Question: which of 12 crystals of space group R-3m has a Debye temperature of 675 K, within 20 K? The Debye temperature is calculated with PET-MAD-S 1.6 in UPET, one candidate at a time.

From earlier calculations, the candidates have the following values of volume per atom.

| candidate | volume per atom (Å³) |
|---|---|
| Sc3AlN4 | 10.504 |
| InAlN2 | 10.368 |
| Sn2Pb3Se3S2 | 27.617 |
| Zr2HfMoF12 | 17.962 |
| Pb5SeS4 | 27.312 |
| LiNbP2 | 17.030 |
| ScInTe2 | 30.342 |
| Ga13C2 | 19.485 |
| Tl4C3 | 19.462 |
| BaCdF4 | 16.222 |
| BaSrF4 | 17.986 |
| CdSn2As2 | 24.769 |

For crystals of space group R-3m, earlier results indicate that the Debye temperature is mostly lower where the volume per atom is larger. The search uses this to decide which candidate to try.

The first candidate is Ga13C2. Its Debye temperature is 324 K.

Too low, so the search moves to a smaller volume per atom. InAlN2 has 10.368 Å³ and gives 671 K.

That matches 675 K. Search done after two runs.